Search among crystals that contain phosphorus for a target longitudinal speed of sound

Among 14 crystals that contain phosphorus, a longitudinal speed of sound of 6.78 km/s, within 0.20 km/s, is sought. Each candidate is calculated in turn with PET-OMat-S in UPET. Known mean atomic mass of the candidates:

<table>
<tr><th>candidate</th><th>structure</th><th>mean atomic mass (u)</th></tr>
<tr><td>Ta2CrMoP4</td><td>Pm</td><td>79.2</td></tr>
<tr><td>Ga2In3As2P3</td><td>R3m</td><td>72.7</td></tr>
<tr><td>ScAuP</td><td>P-62m</td><td>91.0</td></tr>
<tr><td>Al5Ga2InAs6P2</td><td>Pm</td><td>56.3</td></tr>
<tr><td>CuPTe2</td><td>R-3m</td><td>87.4</td></tr>
<tr><td>LuFe4P12</td><td>Im-3</td><td>45.3</td></tr>
<tr><td>GaB2PN2</td><td>I-4m2</td><td>25.1</td></tr>
<tr><td>MnMoP2</td><td>P-3m1</td><td>53.2</td></tr>
<tr><td>NaBiP2Se6</td><td>P2_1</td><td>76.8</td></tr>
<tr><td>TaNbAsP</td><td>Cm</td><td>94.9</td></tr>
<tr><td>MnRuP2</td><td>P2_1/m</td><td>54.5</td></tr>
<tr><td>AlGa5Sb3As2P</td><td>Pm</td><td>76.8</td></tr>
<tr><td>AlIn4SbAs5P</td><td>Cm</td><td>84.5</td></tr>
<tr><td>In3P2N</td><td>P3m1</td><td>70.1</td></tr>
</table>

Within crystals that contain phosphorus, earlier results show mean atomic mass and longitudinal speed of sound mostly moving in opposite directions, a higher mean atomic mass with a lower longitudinal speed of sound. This guides the search.

Ta2CrMoP4 is calculated first and gives 5.36 km/s. The value falls short of the target, so the next candidate has a lower mean atomic mass. In3P2N, at 70.1 u, gives 4.67 km/s. Against the rule of thumb, In3P2N moved the result away from the target. The mean atomic mass does not decide alone. Since the value is too low, LuFe4P12 is tried next for its lower mean atomic mass of 45.3 u. It gives 7.50 km/s. The last two results, joined by a straight line, suggest a mean atomic mass of about 51.6 u. The nearest candidate still available is MnMoP2 at 53.2 u. It gives 6.84 km/s. The result is within the tolerance. This crystal is the one sought, found after four runs.